Our goal here: a density of 5.541 g/cm³ for Ti3MoSi3Ge (Pmm2), within 0.010 g/cm³, by choosing the right biaxial strain in the (100) plane. All runs are done with r2SCAN in VASP. The available settings are 0, +0.8, +1.6 and +2.4 %. Nothing in between can be computed.

Our starting point is +0.8 %, with a result of 5.518 g/cm³. A value that is too low has to be corrected, and because stretching a crystal usually lowers its density, the correction means going to 0 %. That run gives 5.566 g/cm³. The search ends without a match. The results for 0 % and +0.8 %, which sit next to each other, bracket the target of 5.541 g/cm³, yet both miss it by more than the tolerance. +0.8 % is closer, at 5.518 g/cm³, and a linear estimate puts the target at about +0.42 %.